The target is a strain normal to the plane of -3.134 % for Au (fcc), with a tolerance of 0.400 %. We vary the biaxial strain in the (110) plane and compute each setting with r2SCAN+D3(BJ) in VASP 6.6.1. The setup permits runs at -2.4, -1.2, +1.2 and +2.4 %. No intermediate or further settings enter the calculation.

We begin with a run at +1.2 %. It gives -1.969 %. So far the value is too high. We know that a crystal that is stretched in a plane usually gets thinner across it. The next run therefore uses +2.4 % and returns -3.868 %. Neither +1.2 % nor +2.4 % gives a result within the tolerance, although the target of -3.134 % lies between them and no setting exists in between. The closer of the two is +2.4 % with -3.868 %. Drawing a straight line between both results, we estimate +1.9 %.